## CaH2 (Pnma): biaxial strain in the (010) plane required for a target band gap

Calculations with WC in FLEUR determine at which biaxial strain in the (010) plane the band gap of CaH2 (Pnma) reaches 2.734 eV within 0.006 eV. Structural relaxation was carried out beforehand with PBE. The accessible settings are limited to -2.4, -1.6, -0.8 and 0 %.

The first run, at 0 %, gives 2.857 eV. With the first run at an end of the range and its value too high, the remaining candidates all lie on one side. -1.6 % comes next and yields 2.805 eV. The step was in the right direction but too short. Going further, to -2.4 %, gives 2.737 eV. This meets the target within tolerance, which ends the search.